The question here is at which biaxial strain in the (001) plane the strain normal to the plane of V5SiB2 (I4/mcm) reaches 1.201 %, to within 0.100 %. We answer it with PET-OMat-S calculations in UPET. Only a fixed set of settings is available for the runs, namely -2, -1, +1 and +2 %.

A first run at +1 % returns -0.548 %. The result so far is too low. Since a crystal that is stretched in a plane usually gets thinner across it, the next setting should lie on the side that corrects this, so we ran -2 %, which gave 1.197 %. This result meets the target within the tolerance, so we stopped the search at this point.